Selecting from crystals that contain zirconium by formation energy

We have 10 crystals that contain zirconium and want one with a formation energy of -0.94 eV/atom, allowing 0.08 eV/atom. Calculations with PBE in CP2K 2026.2 are made for one candidate at a time. Below is the volume per atom of each candidate, taken from earlier calculations.

<table>
<tr><th>candidate</th><th>structure</th><th>volume per atom (Å³)</th></tr>
<tr><td>ZrHfNbN3</td><td>Imm2</td><td>11.6</td></tr>
<tr><td>ZrTaSi2</td><td>R-3m</td><td>18.3</td></tr>
<tr><td>Zr2HfTiN4</td><td>Cm</td><td>11.4</td></tr>
<tr><td>ZrWSi3Ge</td><td>Amm2</td><td>15.5</td></tr>
<tr><td>Zr2SN2</td><td>P6_3/mmc</td><td>14.8</td></tr>
<tr><td>Zr2HfNbS8</td><td>Pmm2</td><td>20.3</td></tr>
<tr><td>ZrTiPb2O6</td><td>Pmm2</td><td>14.4</td></tr>
<tr><td>ZrGe3O8</td><td>P2/c</td><td>12.1</td></tr>
<tr><td>ZrHfGe2O8</td><td>I-4m2</td><td>12.0</td></tr>
<tr><td>ZrTe</td><td>WC type</td><td>24.6</td></tr>
</table>

We let earlier results for crystals that contain zirconium guide the choice. In those, a larger volume per atom mostly came with a higher formation energy.

The search opens with ZrHfGe2O8. Its formation energy is -2.51 eV/atom. We fall short of the target, so the next candidate is Zr2HfNbS8, with a larger volume per atom of 20.3 Å³. Its result is -1.18 eV/atom. This is too low, so we turn to a crystal with a larger volume per atom: ZrTe, whose volume per atom is 24.6 Å³. It gives -0.89 eV/atom. We have found it: ZrTe, with -0.89 eV/atom, after three runs.